Li8WO6 (R-3): adjusting the biaxial strain in the (0001) plane to obtain a set strain normal to the plane

For Li8WO6 (R-3), the biaxial strain in the (0001) plane was varied to bring the strain normal to the plane to -2.25 %, within 0.20 %. Each run was a PBEsol calculation in VASP. The only settings at which runs could be carried out were -3, -1.5, +1.5 and +3 %.

At -1.5 %, the first calculation gave 1.10 %. At this point the value was too high. From physics, a crystal that is stretched in a plane usually gets thinner across it. Following this, +1.5 % was run next and gave -1.11 %.

From a straight line through the two most recent runs, the target lay at about +3.0 %. The next run was made at +3 %, the nearest available setting, and gave -2.25 %. This was within the tolerance of the target, so the search ended.

For reference, the runs from this section were collected in the following table in the order they were made.

| strain (%) | normal strain (%) |
|---|---|
| -1.5 | 1.10 |
| 1.5 | -1.11 |
| 3 | -2.25 |